Among 12 crystals of two elements, the aim was to find one with a volume per atom of 32.5 Å³, within 0.8 Å³. Each candidate was calculated separately with revPBE+D4 in the unnamed code.

The mean atomic mass of each candidate was already known and is listed in the following table.

| candidate | structure | mean atomic mass (u) |
|---|---|---|
| CdF2 | fluorite | 50 |
| ScAl3 | Cu3Au type | 31 |
| CdSe | zinc blende | 96 |
| PbO2 | fluorite | 80 |
| MnS | zinc blende | 43 |
| PbTe | CsCl type | 167 |
| InP | zinc blende | 73 |
| GaAs | zinc blende | 72 |
| FeO | rock salt | 36 |
| HgS | zinc blende | 116 |
| BP | zinc blende | 21 |
| BiTe | rock salt | 168 |

Since earlier results for crystals of two elements mostly paired a higher mean atomic mass with a larger volume per atom, this was used to decide which candidate to try.

1. I started with InP, which gave 25.4 Å³.
2. This was too low, so a crystal with a higher mean atomic mass was chosen next: CdSe, whose mean atomic mass was 96 u. It gave 28.5 Å³.
3. A linear estimate from the last two results placed the target at a mean atomic mass of about 126 u. The nearest candidate left was HgS (116 u), which gave 25.8 Å³.
4. Contrary to the rule of thumb, the result for HgS was further from the target. So the mean atomic mass was not all that counted, and I carried on with the search. To bring the value up, a candidate with a higher mean atomic mass was needed. The choice was PbTe, at 167 u, and its result was 32.4 Å³.

This identified the crystal that had been sought, so no more candidates were checked.